The question for Fe (fcc) is at which strain along [111] under uniaxial stress its mean nearest-neighbour distance reaches 2.449 Å, within 0.001 Å. We answer it with PET-OMat-S calculations in UPET. It is worth keeping in mind that the runs are limited to a fixed set of settings, namely 0, +0.5, +1 and +1.5 %.

At 0 %, the starting point, the result is 2.445 Å. Our current result is too low. We know from physics that stretching a crystal usually moves its atoms apart. This points to +0.5 % as the next setting, and the calculation gives 2.449 Å. Since this lies within the tolerance, no further runs are needed. In total the search took two runs.